Fe2TeS6 (P4_2/mnm): which pressure gives a density of 4.683 g/cm³, to within 0.050 g/cm³? Calculations with PET-OMat-S in UPET 0.3.1 should answer this. Only 0, 5, 10, 15 and 20 GPa can be run, and nothing else is available.

At 0 GPa the result is 4.198 g/cm³. As the value is too low and pressure raises the density, the search moves to 5 GPa. This gives 4.539 g/cm³. Not there yet, though the trend is right. The run at 10 GPa gives 4.768 g/cm³. Search ended without a match. The target (4.683 g/cm³) falls between the results for 5 GPa and 10 GPa, which are adjacent settings, yet both are outside tolerance. 10 GPa comes nearest with 4.768 g/cm³. Linear interpolation puts the target at roughly 8.1 GPa.